### The formation energy across crystals that contain niobium and the search for a desired value

To identify, among 13 crystals that contain niobium, a crystal with a formation energy of -0.667 eV/atom to within 0.030 eV/atom, HSE06 calculations in the unnamed code are carried out for one candidate after another. Earlier calculations give the volume per atom of each candidate, as listed in the table below.

| candidate | structure | volume per atom (Å³) |
|---|---|---|
| NbMo3 | Fm-3m | 15.9 |
| NbAl3 | I4/mmm | 15.7 |
| NbMo2Si6 | C222 | 13.6 |
| TaNb2N3 | R32 | 10.7 |
| NbPd | P4/nmm | 16.4 |
| TaNbN2 | Pbcm | 10.5 |
| TaNbN2 | Pmma | 10.5 |
| Nb3Rh | Pm-3n | 16.8 |
| Ti2NbSi4Ge2 | C222 | 14.6 |
| Ti5NbC3 | P31m | 13.2 |
| ZrNb2WN4 | P3m1 | 10.6 |
| Nb3C2 | P-3m1 | 12.9 |
| Ta3NbSi2 | Fmm2 | 16.0 |

For crystals that contain niobium, previous results indicate that the formation energy tends to be higher when the volume per atom is larger. This tendency informs which candidate is tried. The first candidate is TaNbN2 (Pmma), whose formation energy comes out at -1.238 eV/atom. Being too low, the result points towards a larger volume per atom. The choice falls on Ti2NbSi4Ge2 (14.6 Å³), which gives -0.523 eV/atom. Of the candidates not yet calculated, NbMo2Si6, with a volume per atom of 13.6 Å³, lies nearest to the linear estimate of 13.8 Å³. It gives -0.536 eV/atom. As the result exceeds the target, the next candidate should have a smaller volume per atom. Nb3C2, with 12.9 Å³, yields -0.648 eV/atom. The target of -0.667 eV/atom is matched to within the tolerance, and the search among the crystals stops here.